## Search over pressure for the density of KNbSe3 (R3m)

This search looks for the pressure at which the density of KNbSe3 (R3m) comes to 4.53 g/cm³, to within 0.02 g/cm³. PBE calculations, run in VASP. Runs are possible only at 0, 1.5, 3 and 4.5 GPa.

First run at 0 GPa gives 4.36 g/cm³. As pressure raises the density, a value that is too low calls for a step toward 1.5 GPa. That run gives 4.53 g/cm³. The target is met within tolerance after two runs. No further runs.